Dependence of the in-plane stress of Zr2HfNb2N5 (R3m) on biaxial strain in the (0001) plane

This section determines the biaxial strain in the (0001) plane at which the in-plane stress of Zr2HfNb2N5 (R3m) reaches 3.1 GPa, within 0.7 GPa, using r2SCAN calculations in VASP. Runs can be carried out at -1.6, -0.8, +0.8 and +1.6 %, and at no other setting.

At −1.6 %, the initial run gives −7.5 GPa. It is known that more stretching needs more tensile stress. As the result so far is too low, the search moves to +0.8 %, where the value is 3.2 GPa. The result therefore matches the target of 3.1 GPa within the tolerance, and no further runs are needed. Interpolation between the runs places a value of exactly 3.1 GPa at about +0.778 %.